Target: lattice parameter a of SnTe (rock salt) equal to 6.402 Å (tolerance 0.020 Å). Varied: share of Te replaced by Se. Method: PBE, VASP 6.6.1. Calculations are available only at 0, 25, 50, 75 and 100 %.

The search starts at 75 %, which gives 6.150 Å. The value is below the target, and the direction of change is not yet known. A second run at 100 % gives 6.053 Å. A linear estimate based on the last two runs gives 10 %. The closest available setting is 0 %. It yields 6.407 Å. With 6.407 Å at 0 %, the target of 6.402 Å is met after three runs.